The question here is at which strain along [110] under uniaxial stress the density of GeSn (I-4m2) reaches 7.012 g/cm³, within 0.007 g/cm³, and we answer it with PBEsol calculations in GPAW 26.7.0. What we have to work with is a fixed set of settings, namely -1, 0, +1 and +2 %.

Beginning at 0 %, the result is 7.070 g/cm³.

What we have so far is too high. Physics helps here: stretching a crystal usually lowers its density. Following that, the next setting is +1 %, and it gives 7.032 g/cm³.

Right direction, not enough distance, so we push on to +2 %, which gives 6.995 g/cm³.

Neither neighbouring setting does the job. The result for +1 % and the one for +2 % bracket the target of 7.012 g/cm³, but both are outside the tolerance, so the search stops without a match. The nearer one is +2 %, at 6.995 g/cm³, and interpolating linearly between them puts the target at about +1.5 %.